Among 10 crystals of space group P6_3/mmc, I looked for one with a heat capacity at 300 K of 25.3 J/(K·mol of atoms), within 0.2 J/(K·mol of atoms). I calculated the heat capacity at 300 K with PBEsol in VASP, one candidate at a time.

The table below lists the mean nearest-neighbour distance of each candidate, taken from earlier calculations.

```
candidate  mean nearest-neighbour distance (Å)
BaLiAs                                   2.908
ScInO3                                   2.082
AlInO3                                   1.940
BaAgBi                                   3.109
InAgO2                                   2.090
BaAgSb                                   3.042
LiNbS2                                   2.489
KCuTe                                    2.882
HfBeSi                                   2.339
Rb3As                                    3.495
```

Earlier results show that, among crystals of space group P6_3/mmc, a larger mean nearest-neighbour distance mostly goes with a higher heat capacity at 300 K. This guided which candidate I tried next.

The first candidate was AlInO3. Its heat capacity at 300 K came out as 18.3 J/(K·mol of atoms).

To bring the value up, I turned to a crystal with a larger mean nearest-neighbour distance. That was BaAgBi, at 3.109 Å, which gave 25.0 J/(K·mol of atoms).

Too low. I picked Rb3As next, with a larger mean nearest-neighbour distance of 3.495 Å, and obtained 26.0 J/(K·mol of atoms).

After three runs, I stopped the search without a match. Judging from the results so far and the rule that guided the search, the wanted crystal should have a mean nearest-neighbour distance between 3.109 Å and 3.495 Å, but none of the untried candidates lies in that range. The closest result was that of BaAgBi, at 25.0 J/(K·mol of atoms).